Search over biaxial strain in the (001) plane for Al8Ga2Sb5AsP4 (C2). Target mean nearest-neighbour distance: 2.479 Å ± 0.001 Å. Method HSE06, program VASP. Runs are possible only at -1, 0, +1 and +2 %.

The first calculation, at -1 %, returns 2.471 Å. Current result: too low. Because stretching a crystal usually moves its atoms apart, 0 % is the setting to try next. The run gives 2.480 Å. This result is close enough to 2.479 Å, and the search ends.